Finding the biaxial strain in the (0001) plane that gives SrAlGeH (P3m1) a chosen phonon-limited electron mobility at 300 K normal to the strained plane

At which biaxial strain in the (0001) plane does the phonon-limited electron mobility at 300 K normal to the strained plane of SrAlGeH (P3m1) come to 42.30 cm²/(V s), within 2.00 cm²/(V s)? We answer this with PBEsol calculations in Quantum ESPRESSO 7.5. For the mobility, the bands were fitted to HSE06 in VASP, and the electron–phonon couplings come from a GGA in Quantum ESPRESSO. Only the following settings can be computed: -1, 0, +1 and +2 %.

A run at 0 % comes first. It returns 49.99 cm²/(V s). The result exceeds the target. We need a second point to see the trend. At −1 %, the value is 42.50 cm²/(V s). That lies within the tolerance. The search took two runs.